Selecting among crystals of space group P3m1 by their transverse speed of sound

The question addressed here is which of 12 crystals of space group P3m1 reaches a transverse speed of sound of 1.767 km/s, allowing a deviation of 0.080 km/s. Candidates were calculated singly with PET-OMat-S in UPET 0.3.1. Earlier calculations provide the mean nearest-neighbour distance for every candidate, as given in the following table.

| candidate | mean nearest-neighbour distance (Å) |
|---|---|
| Cd3Hg3TeS5 | 2.6022 |
| AlGa3P2N2 | 2.0708 |
| Hf2CrCN2 | 2.1727 |
| MgSiAs2 | 2.4094 |
| Al3CoAg | 2.4966 |
| Ga3BiSbP | 2.5606 |
| MgBeCd2S4 | 2.3712 |
| HfSi2C3 | 1.9446 |
| Co2AgIr | 2.5272 |
| MnCrGeP | 2.3372 |
| ZrHfVN3 | 2.1866 |
| CuAuSnBi | 2.7306 |

In earlier results for crystals of space group P3m1, crystals with a larger mean nearest-neighbour distance have mostly shown a lower transverse speed of sound. This observation is used to choose among the candidates.

The value obtained for Co2AgIr, the starting candidate, is 2.357 km/s. The next candidate is CuAuSnBi, selected for its larger mean nearest-neighbour distance of 2.7306 Å, since the previous value was too high. Its result is 1.201 km/s. The last two results define a straight line. It reaches the target at a mean nearest-neighbour distance of about 2.6310 Å. Among those left, Cd3Hg3TeS5 is closest, at 2.6022 Å, and gives 1.594 km/s. Linear estimate from the last two results: a mean nearest-neighbour distance of about 2.5457 Å. The closest remaining candidate is Ga3BiSbP, at 2.5606 Å. It gives 2.137 km/s. With four runs completed, the search is closed without a result. The wanted crystal is expected to have a mean nearest-neighbour distance somewhere between 2.5606 Å and 2.6022 Å, according to the results and the rule followed throughout, and no untried candidate meets this condition. The closest value was 1.594 km/s, found for Cd3Hg3TeS5.